At which share of C replaced by B does the distance to the site's neighbours of Si2C3 (I-4m2) come to 1.9345 Å, within 0.0080 Å? This is answered by PET-OMat-S calculations carried out in UPET. Results can be obtained at 0, 3.33, 8.33 and 16.67 % and at no intermediate or additional settings.

The calculation at 3.33 % yields 1.9044 Å.

Too low. A second run at 16.67 % is needed to establish the direction and gives 2.0150 Å.

From a straight line through the last two results, the target is expected at about 7.0 %. The run at 8.33 %, the nearest possible, gives 1.9369 Å.

Since the target is reached within the tolerance, the search is complete.